# Screening crystals that contain oxygen for a given volume per atom

This section looks for a crystal among 9 crystals that contain oxygen whose volume per atom is 18.27 Å³, give or take 0.40 Å³. Candidates are calculated one by one with r2SCAN+D3(BJ) in VASP 6.6.1.

For guidance, the table below gives the known mean atomic mass of every candidate.

| candidate | mean atomic mass (u) |
|---|---|
| NbCl3O (P4_2/mnm) | 43.1 |
| BiClO (P4/nmm) | 86.8 |
| CuO2 (R-3m) | 31.8 |
| SnSeO (P3m1) | 71.2 |
| H10C15O2 (P-1) | 8.2 |
| CuSnH12N2O6 (P-1) | 14.5 |
| Ba2PbO4 (Pbam) | 78.0 |
| Sr2FeClO3 (P4/nmm) | 44.9 |
| Hg4TeSO8 (P2) | 77.9 |

Looking at earlier results for crystals that contain oxygen, a higher mean atomic mass usually comes with a larger volume per atom. The search makes use of this. First up is CuO2, which gives 9.67 Å³. Too low, so a higher mean atomic mass is called for. The next choice is Ba2PbO4, at 78.0 u, and it yields 17.71 Å³. With the result below the target, we try BiClO, whose mean atomic mass of 86.8 u is higher. Its result is 18.50 Å³. With 18.50 Å³, BiClO reaches the target of 18.27 Å³, after three runs.